For VRh2Sn (I4/mmm), we look for the biaxial strain in the (001) plane that brings the density to 10.47 g/cm³, allowing a deviation of 0.01 g/cm³, and we do so by running PBEsol calculations in VASP 6.6.1. The calculations, however, can be carried out only at -0.5, 0, +0.5 and +1 %, so any answer has to come from among these settings.

The first run, at 0 %, gives 10.52 g/cm³. So far the result is too high. Physics tells us that stretching a crystal usually lowers its density, and following that hint we move to +1 %, where the value comes out at 10.42 g/cm³. A linear estimate from the last two runs places the target near +0.50 %. The nearest setting we can use is +0.5 %, and there the calculation gives 10.47 g/cm³. The result therefore lies close enough to the target of 10.47 g/cm³, and we stop after three runs.